### Finding a wanted volume per atom among crystals that contain calcium

The task is to identify, from 10 crystals that contain calcium, a crystal whose volume per atom equals 29.4 Å³ within 0.5 Å³. I proceed candidate by candidate, calculating the volume per atom with PBEsol in Quantum ESPRESSO 7.5. I list here the mean atomic mass of the candidates, a quantity already available for all of them.

```
candidate   structure  mean atomic mass (u)
Ca5Se4O        I4/mmm                 53.23
Ca6Ge2SO         C2/m                 43.38
CaFeSi2O6        C2/c                 24.81
CaPd2Ge2       I4/mmm                 79.64
Ca2Zn2SO3        Pmm2                 36.37
Ca3Ti2SnO9     P4/mmm                 31.91
CaMgSi           Pnma                 30.82
Ca4Sb2O        I4/mmm                 59.98
Ca2HgPdO4      P4/mmm                 56.40
Ca3Hg2         P4/mbm                104.28
```

Among crystals that contain calcium, a higher mean atomic mass has mostly gone together with a larger volume per atom in earlier results, and I let this guide my choice.

1. I began with Ca2HgPdO4, for which the volume per atom comes out as 16.8 Å³.
2. Too low. The next choice is therefore Ca3Hg2, with a higher mean atomic mass of 104.28 u. Its result is 29.2 Å³.

This crystal is the one sought, and two runs were enough to find it.